The goal is an effective hole mass of 1.475 mₑ, within 0.090 mₑ. The candidates are 12 crystals of four elements. We compute them one by one using r2SCAN in the unnamed code. The table below lists the band gap for each candidate. These values come from earlier calculations.

```
candidate     structure  band gap (eV)
BaNa2SiTe4        I-42m           1.39
Sc2CuAgS4         I-42m           1.61
NaLiTa2O6           R32           3.52
Y2TaNbO8             C2           4.16
ScGaCu2S4         I-42m           1.26
ZnHg2Pb3Te6        P3m1           0.47
MgZn4SeS4           R3m           2.22
YCuSeO           P4/nmm           1.77
LuGa2InO6         P-3m1           2.41
ZrTiCo2P2         P-4m2           1.29
SiGeSn2O8          C2/m           2.47
ZnSnAsP      I2_12_12_1           0.75
```

We can lean on earlier results for crystals of four elements. In those, the effective hole mass is mostly larger where the band gap is larger. So we pick candidates with that in mind.

The search begins with ZnHg2Pb3Te6. Its effective hole mass is 0.233 mₑ. The result is too low, so the next band gap should be larger. MgZn4SeS4 has 2.22 eV. It gives 0.457 mₑ. Below target. We go to NaLiTa2O6, with its larger band gap of 3.52 eV, and get 2.415 mₑ. Use the last two results for a linear estimate. It gives a band gap near 2.90 eV. The best match left is SiGeSn2O8, at 2.47 eV, which gives 1.445 mₑ. That is close enough to the target. This crystal is the one, and it took four runs to find.